## Searching over the biaxial strain in the (001) plane for a target band gap in CdSe (zinc blende)

Using Quantum ESPRESSO 7.5 with PBE+D3(BJ), we search for the biaxial strain in the (001) plane at which the band gap of CdSe (zinc blende) equals 0.493 eV within 0.007 eV. Calculations can only be run at the following settings: 0, +0.8, +1.6 and +2.4 %.

A first run at +1.6 % yields 0.447 eV. The result is below the target. To find which way to go, we make a second run at 0 %, which gives 0.542 eV. From a straight line through the two most recent points, the target lies near +0.83 %. At +0.8 %, the nearest available setting, the result is 0.494 eV. The target of 0.493 eV is met within the tolerance, and the search ends here.

For reference, all of the runs are collected in the following table in the order they were made.

| strain (%) | band gap (eV) |
|---|---|
| 1.6 | 0.447 |
| 0 | 0.542 |
| 0.8 | 0.494 |